This search aimed to find, among 11 crystals of space group Cm, one whose Debye temperature came within 10.00 K of 184.46 K. Each candidate was calculated in turn with PET-MAD-S 1.6 using UPET. Before the search, the volume per atom of every candidate was available from earlier work, and these values were tabulated as follows.

```
candidate	volume per atom (Å³)
Ge3Sn5C2	22.74
Ti4TaW3C4	12.71
Cd2PbTe2Se	33.57
Mg6Te5Se	32.36
Mg10Al3Sn	21.60
ZnGaAuSe3	24.03
Si5Ge4SnC2	18.10
ZrHf5CN5	11.88
Nb3AsP2	16.50
Al3GaIn2P6	22.12
Si7Pb9	31.41
```

In selecting candidates, I relied on the trend found earlier for crystals of space group Cm: those with a larger volume per atom mostly showed a lower Debye temperature.

Starting with Si5Ge4SnC2, the Debye temperature was found to be 475.12 K. To bring the value down, the search moved to a larger volume per atom: Cd2PbTe2Se, with 33.57 Å³, gave 141.60 K. A straight line through the last two results placed the target at a volume per atom of about 31.58 Å³. Of the remaining candidates, Si7Pb9 came nearest, with 31.41 Å³, and gave 182.13 K. With this result the crystal being looked for had been found, after three runs.